We wanted to find the strain along [001] under uniaxial stress at which the transverse strain of Co2Ni2Si3Ge (Pm) came to -0.356 %, within 0.080 %, and answered this with MACE-MPA-0 calculations in MACE. Runs could be carried out only at -2, -1, +1 and +2 %, so the search was restricted to these settings.

At -2 %, the first calculation gave 0.840 %. The result so far was too high. Since a crystal that is stretched in one direction usually shrinks across it, the next run used -1 %, which gave 0.407 %.

Treating the last two results as lying on a straight line gave an estimate of about +0.8 %, so the next run was made at +1 %, yielding -0.387 %. This fell within the tolerance, so the search was complete after three runs.